TaNbW2 (F-43m): finding the right pressure for a target minimum optical phonon frequency

At which pressure does the minimum optical phonon frequency of TaNbW2 (F-43m) come to 153.8 cm⁻¹, give or take 0.8 cm⁻¹? We answer this with PET-OMAD-S runs in UPET. The available settings are limited to 0, 3, 6 and 12 GPa, and the answer must be sought among these.

At 3 GPa the first run comes out at 149.4 cm⁻¹. Below target. A second run at 12 GPa should show the direction. It gives 160.9 cm⁻¹. Drawing a straight line through the last two points puts the target near 6.4 GPa. So next is 6 GPa: 153.3 cm⁻¹. That is within the tolerance, so the search stops here after three runs.

To keep track, the runs just described are listed here in the order they were made.

| pressure (GPa) | min. optical phonon at Γ (cm⁻¹) |
|---|---|
| 3 | 149.4 |
| 12 | 160.9 |
| 6 | 153.3 |